# Finding a crystal with a chosen effective electron mass among crystals of three elements

Which of 12 crystals of three elements has an effective electron mass of 1.76 mₑ, within 0.07 mₑ? We calculate the effective electron mass one candidate at a time with SCAN in VASP.

The table below gives the band gap of each candidate, taken from earlier calculations.

| candidate | structure | band gap (eV) |
|---|---|---|
| AlGaO3 | I4/mcm | 1.0 |
| V2MoO8 | Cmm2 | 1.0 |
| Pb4Se3S | P-6m2 | 1.3 |
| BeWO4 | F-43m | 5.1 |
| CsInCl3 | Fm-3m | 1.9 |
| LuNbO4 | P2_1 | 3.1 |
| ScBN2 | P-4m2 | 1.0 |
| In6TeO12 | R-3 | 1.8 |
| LuTaO4 | P2_1 | 3.6 |
| KPbBr3 | Pnma | 3.6 |
| CsGeBr3 | cubic perovskite | 0.6 |
| In2CdS4 | spinel | 1.7 |

Among crystals of three elements, a larger band gap has mostly gone with a larger effective electron mass in earlier results, which helped direct the search.

Starting with V2MoO8, the calculated effective electron mass is 0.93 mₑ. Since the result lies below the target, we turn to a crystal with a larger band gap, namely CsInCl3 (1.9 eV), which yields 0.34 mₑ. With CsInCl3, the result moves away from the target despite the rule of thumb, so the band gap is not the only factor. The search goes on. Since the result lies below the target, we turn to a crystal with a larger band gap, namely LuTaO4 (3.6 eV), which yields 1.76 mₑ. Since this result lies within the tolerance, the crystal is the one sought, and no further candidates were needed.